Task: find the biaxial strain in the (001) plane at which the band gap of Sc3In2N5 (I4/mmm) reaches 0.324 eV, within 0.009 eV. Calculations with revTPSS in VASP answer this. At -3, -2, -1 and 0 % a run is possible, and at no other setting.

A first calculation at 0 % returns 0.385 eV. Already at an end of the range, the first run gave a value that is too high. That leaves settings on one side only. Next is -2 %, which gives 0.303 eV.

With the target bracketed by -2 % and 0 %, -1 % is tried next. Result: 0.349 eV. No setting hits the target. -2 % and -1 % are neighbours, and 0.324 eV lies between their results, but neither result is within the tolerance. Closest is -2 %, with 0.303 eV. A straight line between the two reaches 0.324 eV at about -1.5 %.